Calculations with PBEsol in Quantum ESPRESSO 7.5, carried out for one candidate at a time, are used to find which of 14 crystals of space group P3_121 has a volume per atom of 16.52 Å³ within 0.50 Å³.

The following table gives the known mean atomic mass of every candidate.

| candidate | mean atomic mass (u) |
|---|---|
| BaZnO2 | 59 |
| FePO4 | 25 |
| Te | 128 |
| GeO2 | 35 |
| SiO2 | 20 |
| GaPO4 | 27 |
| Al2O3 | 20 |
| MgF2 | 21 |
| InAsO4 | 42 |
| SnO2 | 50 |
| SiSe2 | 62 |
| HfO2 | 70 |
| CdF2 | 50 |
| GaAsO4 | 35 |

The choice of candidates rests on a trend seen in earlier results for crystals of space group P3_121, where a higher mean atomic mass mostly comes with a larger volume per atom.

1. The search begins with CdF2, whose volume per atom comes out as 13.03 Å³.
2. Since the result is too low, HfO2 is chosen next for its higher mean atomic mass (70 u). Its calculation yields 24.16 Å³.
3. A straight line through the last two results places the target at a mean atomic mass of about 56 u. Of the remaining candidates, BaZnO2 comes closest (59 u) and gives 16.61 Å³.

The result matches the target of 16.52 Å³ within the tolerance, so this is the crystal that was looked for.